At which share of Sr replaced by Ba does Sr3CdFe2O6 (C2/m) reach a lattice parameter a of 8.8590 Å, within 0.0300 Å? We answer that by running vdW-DF-cx calculations in SIESTA. Keep in mind that the choices are 0, 33.3, 66.7 and 100 %. We can't do a run at any other setting.

At 66.7 %, the result is 9.2750 Å. We're over the target. To see which way things go, we try 0 %, and that gives 8.8623 Å. That's within the tolerance of the target, so we can stop here.